For ScInO3 (R-3), the biaxial strain in the (0001) plane giving a band gap of 2.93 eV (within 0.01 eV) is determined by a series of PBEsol runs in VASP 6.6.1. No settings other than -1, -0.5, 0, +0.5 and +1 % were considered in the runs.

Starting at 0 %, a value of 2.96 eV is obtained. This is too high, and the direction of the required change is not known from one run, so a second run is made at -0.5 %. It gives 2.99 eV. From the last two runs, a straight line suggests about +0.50 %. The closest setting available is +0.5 %, which yields 2.93 eV. The target of 2.93 eV is met within the tolerance, and the search is stopped.